# Adjusting pressure to reach a set density for TiSiO4 (F-43m)

Aim: find the pressure at which TiSiO4 (F-43m) has a density of 2.036 g/cm³, within 0.005 g/cm³. Calculations with rigid-ion Morse in LAMMPS. Only the following settings are open for runs: 0, 2, 4 and 6 GPa.

At 0 GPa the first run gives 1.935 g/cm³. The value is too low. Pressure raises the density, so the search moves to 4 GPa, which gives 2.002 g/cm³. The last two runs, joined by a straight line, put the target near 6.0 GPa. At 6 GPa, the nearest setting, the result is 2.034 g/cm³. That meets the target 2.036 g/cm³ within tolerance. Search stopped after three runs.